To find a crystal with a density of states near the Fermi level of 0.575 states/eV per atom, within 0.040 states/eV per atom, among 10 crystals that contain platinum, we calculate the density of states near the Fermi level of the candidates one by one, with PBEsol in PySCF. The geometry of each crystal comes from an earlier relaxation with PBE.

The following table shows the mean atomic mass, which is known for every candidate.

```
candidate,mean atomic mass (u)
Cu2Pt (P-3m1),107.4
Al2PtIr (P4/mmm),110.3
GdAgHgPt (F-43m),165.2
LaPtGe (I4_1md),135.5
NiPtRu2 (P-6m2),114.0
TaPtRu2 (Heusler),144.5
GdCdHgPt (F-43m),166.3
Al2CoPt (Heusler),77.0
PdPtSiGe (Pmn2_1),100.6
PtSn2 (fluorite),144.2
```

Earlier results for crystals that contain platinum show that those with a higher mean atomic mass mostly have a higher density of states near the Fermi level, and this guides the choice.

For PtSn2, the first candidate, the density of states near the Fermi level is 0.355 states/eV per atom. Since the value is too low, we pick a candidate with a higher mean atomic mass. That is GdAgHgPt, at 165.2 u, which yields 0.502 states/eV per atom. We are below the target, so we move to a higher mean atomic mass and take GdCdHgPt (166.3 u). The result is 0.571 states/eV per atom. With this crystal the target of 0.575 states/eV per atom is met, and the search ends after three runs.